Target: a density of 6.700 g/cm³ for LaGa2 (P6/mmm), within 0.020 g/cm³. The biaxial strain in the (11-20) plane is varied, and each run is calculated with r2SCAN in VASP. Calculations are available only at -3.6, -2.4, -1.2 and 0 %.

The first run, at -1.2 %, gives 6.580 g/cm³. The current value is too low, and stretching a crystal usually lowers its density. The search therefore moves to -3.6 %, which yields 6.832 g/cm³. A straight line through the last two runs reaches the target at about -2.3 %. The nearest available setting, -2.4 %, gives 6.706 g/cm³. This satisfies the target within tolerance, and the search ends.